We're searching for the biaxial strain in the (100) plane that gives TiMoSi4 (Amm2) a volume per atom of 14.02 Å³, plus or minus 0.02 Å³, by running PBEsol in VASP 6.6.1 at several settings. The set of possible runs is limited to -2.4, -1.2, 0, +1.2 and +2.4 %.

The first run, at 0 %, gives 13.85 Å³.

The value so far is too low. We know that stretching a crystal usually gives it more volume, so the next setting should lie on the side that corrects this. That points to +2.4 %, which gives 14.22 Å³.

Using a straight line through the two latest runs, we'd expect the target at about +1.1 %. We run the nearest setting, +1.2 %, and get 14.03 Å³.

That meets the target of 14.02 Å³ within the tolerance. The search took three runs in total.